Here is our question. At which biaxial strain in the (100) plane does the volume per atom of Al2GaInO6 (Cm) reach 11.571 Å³, within 0.020 Å³? We answer it with MACE-MPA-0 calculations in MACE. Only the following settings can be chosen for a run: 0, +1.5, +3 and +4.5 %.

At +4.5 %, the first calculation yields 11.699 Å³. The current value is too high. Here the physics helps, since stretching a crystal usually gives it more volume. The next setting is therefore +3 %. It gives 11.562 Å³. The result is close enough to the target of 11.571 Å³. We can stop the search now.